The pressure is to be found at which AlB5N6 (P3m1) has a mean nearest-neighbour distance of 1.567 Å, within 0.001 Å. Calculations are done with PBEsol in VASP. Runs can be performed at the following settings only: 0, 3, 6 and 9 GPa.

At 0 GPa, the first result is 1.575 Å. So far the result is too high. It is known that pressure usually brings the atoms closer together. The next setting was therefore 6 GPa, which gave 1.568 Å. The target of 1.567 Å is met within the tolerance. The search is complete after two runs.